This search looks for the pressure at which the lattice parameter c of Cs2O (R-3m) comes to 20.14 Å, within 0.10 Å. Each run uses r2SCAN in GPAW. Only the values 0, 2, 4 and 6 GPa can be sampled in the calculations.

The starting point is 2 GPa. It gives 18.78 Å.

The value so far is too low. We know that pressure usually shortens the lattice parameters. The next run therefore used 0 GPa. It gave 20.20 Å.

At 0 GPa, the value is 20.20 Å. This meets the target of 20.14 Å. The search took two runs.

Interpolation between the runs gives about 0.08 GPa for a value of exactly 20.14 Å.